### Crystals that contain niobium screened by volume per atom

This experiment searches 9 crystals that contain niobium for a volume per atom of 27.7 Å³, with a tolerance of 0.5 Å³. The volume per atom of each candidate is obtained separately with PBE in the unnamed plane-wave code. Below is the known mean atomic mass of every candidate.

```
candidate         structure  mean atomic mass (u)
NbSn2Te3              P-3m1                   119
CaNb                   R-3m                    66
CaNb2O5              P6/mmm                    38
NbMo2Te6              P-3m1                   117
TaNbO                 I-4m2                    97
NbSi3            Cu3Au type                    44
Nb2H3                P4/mmm                    38
NbPdRe3    cubic perovskite                   152
Nb2Si2O              P4/mmm                    52
```

Earlier results for crystals that contain niobium show that those with a higher mean atomic mass mostly have a larger volume per atom. This guides the choice of candidates.

Nb2Si2O is calculated first, giving a volume per atom of 19.3 Å³. Too low. Moving to a higher mean atomic mass, the search takes NbMo2Te6, whose mean atomic mass is 117 u, and obtains 27.9 Å³. The crystal sought has thus been found, and the search is complete.